The question for AlAs (rock salt) is at which share of Al replaced by Ga its mean nearest-neighbour distance reaches 2.698 Å, within 0.002 Å. I am answering it with PBE calculations in VASP. For this question I am limited to the settings 0, 25, 50, 75 and 100 %, and I cannot place runs between them.

At 75 % I get 2.686 Å. The result lies below the target. To find out which way to go, I added a run at 25 %, with a result of 2.664 Å. The last step went the wrong way, so I went to 100 % on the other side. It gives 2.697 Å. Since this is within the tolerance, no further runs were needed.